Target: a reflectance at 589 nm of 26.6 % for ZnCu2GeS4 (I-4), within 0.1 %. Setting varied: strain along [110] under uniaxial stress. Method: PBEsol in GPAW. The data set covers -3, -2, -1 and 0 % and no other settings.

First run: at -1 %, 26.9 %. This is above the target, and the direction is not yet known. The next run is at -3 % and gives 27.8 %.

A linear estimate from the last two runs gives about -0.3 %. We run at the nearest setting, 0 %, and get 26.6 %. This is within the tolerance. The search ends here.